# Search among crystals that contain aluminium for a set formation energy

Which of these 13 crystals that contain aluminium has a formation energy of -1.14 eV/atom, within 0.04 eV/atom? We calculate the formation energy one candidate at a time, using PBEsol in the unnamed plane-wave code.

The candidates and their mean nearest-neighbour distance, as found in earlier calculations, are as follows.

<table>
<tr><th>candidate</th><th>structure</th><th>mean nearest-neighbour distance (Å)</th></tr>
<tr><td>Al7Pt</td><td>Fm-3m</td><td>2.792</td></tr>
<tr><td>YAlN2</td><td>C2/m</td><td>2.046</td></tr>
<tr><td>AlRh</td><td>P3m1</td><td>2.482</td></tr>
<tr><td>AlNi3</td><td>P6_3/mmc</td><td>2.472</td></tr>
<tr><td>Al4GaAsP4</td><td>R3m</td><td>2.373</td></tr>
<tr><td>YAlN2</td><td>P-6m2</td><td>2.151</td></tr>
<tr><td>Al5In2AsP6</td><td>Cm</td><td>2.393</td></tr>
<tr><td>Ba2Al3InO8</td><td>P3</td><td>1.924</td></tr>
<tr><td>Ti4AlInC2</td><td>P-6m2</td><td>2.306</td></tr>
<tr><td>ThLuAl6</td><td>P-6m2</td><td>2.828</td></tr>
<tr><td>Sc4AlBN6</td><td>P3m1</td><td>1.899</td></tr>
<tr><td>TiNbAl5Mo</td><td>P4/mmm</td><td>2.756</td></tr>
<tr><td>TiAl6W</td><td>Cmmm</td><td>2.677</td></tr>
</table>

For crystals that contain aluminium, earlier results show a trend: those with a larger mean nearest-neighbour distance mostly have a higher formation energy. The search uses this. The first run is on TiAl6W. It gives -0.30 eV/atom. Above target. Next candidate: Ti4AlInC2, whose mean nearest-neighbour distance is smaller at 2.306 Å. Result: -0.76 eV/atom. Linear estimate from the last two results: mean nearest-neighbour distance near 2.000 Å. Closest remaining candidate: YAlN2 (C2/m), at 2.046 Å. Result: -1.29 eV/atom. The last two results, on a straight line, point to a mean nearest-neighbour distance of about 2.120 Å. YAlN2 (P-6m2) (2.151 Å) is nearest and gives -1.14 eV/atom. This is the crystal that was looked for. The search ends after four runs.